A value of the share of Pb replaced by Sn is sought for which PbTe (rock salt) has a volume per atom of 33.63 Å³, within 0.10 Å³. The volume per atom is calculated with r2SCAN+rVV10 using the unnamed code. Runs are limited to the following settings: 0, 25, 50, 75 and 100 %.

A first calculation is made at 75 %, with the result 32.34 Å³. This is too low. Since one run does not show which direction to take, a second run is made at 100 %, giving 31.69 Å³. From a straight line through the two latest points, the target is expected at about 25 %. A run at 25 %, the nearest possible setting, gives 33.58 Å³. Agreement with the target within the tolerance is reached, and the search is closed, three runs having been made.